Problem: at which pressure does the band gap of NaMnPO4 (Pnma) reach 2.818 eV, within 0.008 eV? I answer this with r2SCAN calculations in the unnamed code. For the calculations, I am limited to 0, 3, 6, 9 and 12 GPa.

My first calculation is at 0 GPa, and the result is 2.966 eV.
Starting from the extreme setting gave a value that is too high, so I move inward to 3 GPa. The result is 2.964 eV.
That moved toward the target but fell short. I continue to 6 GPa and get 2.961 eV.
Still not far enough. I move on to 9 GPa and obtain 2.889 eV.
From the last two points, a straight line gives roughly 12.0 GPa. The closest setting I can use is 12 GPa, and it gives 2.815 eV.
I am now within the tolerance of the target and stop after five runs.

All runs from the steps above are listed below in the order I made them.

```
pressure (GPa)  band gap (eV)
0                       2.966
3                       2.964
6                       2.961
9                       2.889
12                      2.815
```